**Searching among crystals of space group R3m for a chosen maximum zone-centre phonon frequency without LO shift**

The search covers 13 crystals of space group R3m. The target is a maximum zone-centre phonon frequency without LO shift of 625.38 cm⁻¹ with a tolerance of 20.00 cm⁻¹, and each candidate is calculated singly with SevenNet-0 in SevenNet.

Previous calculations have determined the bulk modulus of all candidates. The table gives these results.

```
candidate   bulk modulus (GPa)
GeSnCO                     103
ScZnInO4                   146
BaPbSeS                     40
Ga2In3P5                    60
YZnGaO4                    148
AlB4Sb4N                    86
BaZrNi2Sb2                  58
In5SbAs2P2                  42
Hf4TiCN4                   264
ZnGeN2                     156
MgAlInO4                   153
HfTaSiC                    174
Sc2AlGa2N5                 215
```

Among crystals of space group R3m, the bulk modulus and the maximum zone-centre phonon frequency without LO shift mostly rise together, according to earlier results. The search uses this relation.

First, In5SbAs2P2 is examined. Its maximum zone-centre phonon frequency without LO shift is 306.85 cm⁻¹. This result is too low. A crystal with a higher bulk modulus is taken next. This is ScZnInO4, with a bulk modulus of 146 GPa, and it gives 584.62 cm⁻¹. Drawing a straight line through the two latest results gives a bulk modulus of roughly 161 GPa. Among those left, ZnGeN2 lies nearest, at 156 GPa. It yields 740.85 cm⁻¹. Since the result is too high, a candidate with a lower bulk modulus is chosen. YZnGaO4 has a bulk modulus of 148 GPa and gives 634.70 cm⁻¹. This crystal meets the target of 625.38 cm⁻¹ within the tolerance. Four runs were needed in total.